## Finding the strain along [001] under uniaxial stress that gives Mg2PN3 (Cmc2_1) the wanted volume per atom

The task here is to find the strain along [001] under uniaxial stress at which Mg2PN3 (Cmc2_1) has a volume per atom of 11.09 Å³, allowing 0.01 Å³ either way. The calculations use MACE-MPA-0 in MACE 0.3.16. I can only run the calculation at the following settings: -0.75, 0, +0.75 and +1.5 %.

A run at -0.75 % comes first, and it yields 11.00 Å³. My result is too low at this point. Since stretching a crystal usually gives it more volume, the next setting should be +0.75 %. It gives 11.09 Å³. The result is close enough to the target, so I end the search after two runs.